Matching a set ionisation energy within a group of films that contain oxygen

Task: find which of 9 films that contain oxygen has an ionisation energy of 8.701 eV within 0.100 eV, calculating the ionisation energy with HSE06 in the unnamed plane-wave code for one candidate at a time. The table lists the mean nearest-neighbour distance of every candidate, as known from earlier calculations.

```
candidate       crystal structure    film  mean nearest-neighbour distance (Å)
AlCuO2(10-10)            P6_3/mmc   7.4 Å                                1.849
BaMoO4(001)                I4_1/a   9.5 Å                                1.920
NiMoO4(110)                  Cmcm   9.4 Å                                1.789
ZnMoO4(110)                  P2/c   3.6 Å                                1.772
Sr2SnO4(110)                 Cmce   5.2 Å                                2.112
Ba2Sn3O8(110)                C2/m   5.7 Å                                2.101
SnPb3O6(11-20)                R-3   5.9 Å                                2.066
Nb2Cu3O8(001)                 P-1  17.3 Å                                1.881
Sr2TiO4(100)               I4/mmm   9.7 Å                                2.085
```

The choice is guided by earlier results for films that contain oxygen: a larger mean nearest-neighbour distance mostly means a lower ionisation energy. Start with SnPb3O6(11-20): 5.870 eV. The result is too low. NiMoO4(110), with the smaller mean nearest-neighbour distance of 1.789 Å, follows and gives 6.323 eV. Too low, hence ZnMoO4(110), with mean nearest-neighbour distance 1.772 Å, which is smaller. It gives 8.708 eV. This matches 8.701 eV within the tolerance, so this crystal is the one looked for.